The aim is to find which of 12 crystals of three elements has a maximum zone-centre phonon frequency without LO shift of 153.99 cm⁻¹, within 20.00 cm⁻¹. The maximum zone-centre phonon frequency without LO shift is calculated for one candidate at a time with PBE in the unnamed plane-wave code.

For each candidate, the bulk modulus is already known from earlier calculations and is shown in the table.

| candidate | structure | bulk modulus (GPa) |
|---|---|---|
| Na3CuI4 | P-43m | 14 |
| GaInN2 | P-4m2 | 143 |
| CoIrGe2 | P2_1 | 107 |
| ScAuSn | half-Heusler | 90 |
| MoSiC2 | P6_3mc | 211 |
| GaInSe2 | P4/mmm | 53 |
| Al2CS | R3m | 88 |
| ZnBe3O4 | Amm2 | 168 |
| ZnCuO2 | P-4m2 | 127 |
| Ni3HgC | Pm-3m | 190 |
| InCuSe2 | I-42d | 53 |
| ScInO3 | R-3c | 141 |

Among crystals of three elements, a higher bulk modulus has mostly gone together with a higher maximum zone-centre phonon frequency without LO shift in earlier results, and the choice was made accordingly.

1. For the first candidate, Ni3HgC, the result is 476.45 cm⁻¹.
2. The value exceeds the target. Next is CoIrGe2, whose bulk modulus is lower, at 107 GPa. The result is 284.70 cm⁻¹.
3. Too high a value calls for a lower bulk modulus. The next candidate, Al2CS with 88 GPa, gives 717.61 cm⁻¹.
4. The result for Al2CS moved away from the target, against the rule of thumb. The bulk modulus therefore does not determine the result alone. Because the result is too high, Na3CuI4 is calculated next, as its bulk modulus of 14 GPa is lower. It gives 154.34 cm⁻¹.

This is the crystal being searched for, and the search ends after four runs.